Which of 12 crystals that contain sodium has a formation energy of -0.809 eV/atom, within 0.080 eV/atom? Candidates are calculated one at a time with PBE in CP2K 2026.2.

Each candidate's volume per atom, as obtained in earlier calculations, is given here.

| candidate | structure | volume per atom (Å³) |
|---|---|---|
| NaLiO | Pnma | 10.49 |
| NaCoO2 | R-3m | 9.77 |
| NaInSe | P4/mmm | 32.04 |
| NaAlO2 | P4_12_12 | 12.94 |
| NaCoO2 | P-3m1 | 9.93 |
| NaSn2As2 | R-3m | 27.07 |
| NaLaTi2O6 | P4/mmm | 11.93 |
| NaAsSe2 | R-3m | 23.93 |
| KNa2SbI6 | P4/m | 47.59 |
| NaS | P-62m | 23.32 |
| NaAg4Br5 | C2/m | 25.88 |
| NaAg4Cl5 | C2/m | 22.58 |

Earlier results for crystals that contain sodium indicate that those with a larger volume per atom mostly have a higher formation energy, and the search uses this.

The first candidate is NaAsSe2, with a formation energy of -0.520 eV/atom. Next, with a smaller volume per atom: NaAg4Cl5 (22.58 Å³), giving -0.785 eV/atom. This crystal is the one sought, and the search ends.